### The biaxial strain in the (11-20) plane that gives GaN (wurtzite) a chosen mean nearest-neighbour distance

Runs with PBEsol in VASP determine the biaxial strain in the (11-20) plane at which GaN (wurtzite) has a mean nearest-neighbour distance of 1.9127 Å, within 0.0020 Å. Only the settings -3.6, -2.4, -1.2 and 0 % are available for this search.

At -2.4 %, the first calculation gives 1.9218 Å.

The value so far is too high. Since stretching a crystal usually moves its atoms apart, the search moves to -3.6 %, which gives 1.9124 Å.

This lies within the tolerance, so the search stops here.